### Search for a target phonon-limited resistivity at 300 K among crystals of three elements

Among 13 crystals of three elements, a crystal is sought whose phonon-limited resistivity at 300 K equals 28.08 μΩ cm, within 1.00 μΩ cm. Each candidate is calculated in turn with PBEsol in the unnamed code. Values of the Drude plasma energy, taken from earlier calculations, are shown for every candidate in the table.

```
candidate         structure  Drude plasma energy (eV)
VSiGe                  I4mm                     4.658
BaGa3Cu                I4mm                     5.383
Y3Mg2Zn               P-3m1                     3.011
MgTaPt2              P4/mmm                     5.770
NbWMo2                 P2/m                     7.368
WMoSi4               P4/mmm                     2.552
TiAl2Rh              P4/mmm                     4.803
NiCu2Pt              P4/mmm                     6.031
BaTaO3     cubic perovskite                     4.960
Al3CuRu2             P4/mmm                     5.156
LaRhSi3                I4mm                     4.118
In3NiAg                P3m1                     5.313
VMoC2                 P-3m1                     5.049
```

Among crystals of three elements, a higher Drude plasma energy has mostly gone with a lower phonon-limited resistivity at 300 K in earlier results. The choice of candidate follows this.

For the first candidate, Al3CuRu2, the phonon-limited resistivity at 300 K comes out as 8.53 μΩ cm. Since the result falls short of the target, the next candidate is VSiGe, with a lower Drude plasma energy of 4.658 eV. Its result is 11.99 μΩ cm. Because the last result is too low, LaRhSi3 is chosen next for its lower Drude plasma energy, 4.118 eV. It yields 28.30 μΩ cm. Since its value falls within the tolerance, this crystal is the one sought.